Among 9 crystals of three elements, one with an effective electron mass of 0.259 mₑ to within 0.030 mₑ is sought. Each candidate in turn is calculated with SCAN in VASP. The crystal structures had been relaxed beforehand with r2SCAN+D3(BJ).

Previous calculations provide the minimum direct gap for all candidates.

| candidate | minimum direct gap (eV) |
|---|---|
| MoSeS (P6_3mc) | 1.61 |
| MgGeO3 (Pnma) | 3.89 |
| MgSn5O6 (Cm) | 1.49 |
| MgSn5O6 (P4mm) | 1.64 |
| GeSn2Se6 (C2/m) | 0.49 |
| HgPbTe2 (R3m) | 0.78 |
| HfPt2S6 (P-31m) | 1.50 |
| Sn3Se4S2 (P3m1) | 1.24 |
| H3C3S (P2_1/c) | 1.69 |

The choice of candidates rests on earlier results for crystals of three elements: in these, a larger minimum direct gap usually comes with a larger effective electron mass.

The calculation for the first candidate, MoSeS, yields 0.588 mₑ.

To bring the value down, a crystal with a smaller minimum direct gap is needed. Sn3Se4S2, with 1.24 eV, gives 0.366 mₑ.

A straight line through the last two results puts the target at a minimum direct gap of about 1.06 eV. Among the crystals left, HgPbTe2 comes nearest, with 0.78 eV, and it gives 0.276 mₑ.

The result agrees with 0.259 mₑ within the tolerance, which identifies this crystal as the one sought.